The aim is to find, among 10 films with (001) faces, a crystal whose band gap is 4.46 eV within 0.20 eV. Each candidate is calculated in turn with r2SCAN in the unnamed code.

From earlier calculations, the mean nearest-neighbour distance of every candidate is already known.

| candidate | crystal structure | film | mean nearest-neighbour distance (Å) |
|---|---|---|---|
| Mg2ZnSi2(001) | P2/c | 13.3 Å | 2.5643 |
| RuS2(001) | Pa-3 | 8.4 Å | 2.2116 |
| Nb2Cu3O8(001) | P-1 | 17.3 Å | 1.8885 |
| ScC(001) | rock salt | 13.9 Å | 2.3101 |
| CoNiSi2(001) | P2_1 | 8.9 Å | 2.2887 |
| YP(001) | rock salt | 11.2 Å | 2.8013 |
| LiCu2F5(001) | Cmcm | 9.7 Å | 1.8668 |
| Li2TiF6(001) | P4_2/mnm | 18.1 Å | 1.8910 |
| CoNi2RuSi2Ge2(001) | – | 9 Å, Ru at the surface | 2.3470 |
| ZnSnO3(001) | C2/m | 11.8 Å | 1.9447 |

Earlier results for films with (001) faces show that those with a larger mean nearest-neighbour distance mostly have a smaller band gap, and this guides the choice. First up is Mg2ZnSi2(001), with a result of 0.00 eV. That is too low, so a crystal with a smaller mean nearest-neighbour distance comes next: Li2TiF6(001), with 1.8910 Å. It gives 5.13 eV. A linear estimate puts the target near a mean nearest-neighbour distance of 1.9789 Å, so ZnSnO3(001), the nearest remaining at 1.9447 Å, comes next. The result is 2.23 eV. No untried candidate has a mean nearest-neighbour distance between 1.8910 Å and 1.9447 Å, which is where the results so far and the search rule put the wanted crystal. The search therefore stops. Its closest result was 5.13 eV, for Li2TiF6(001).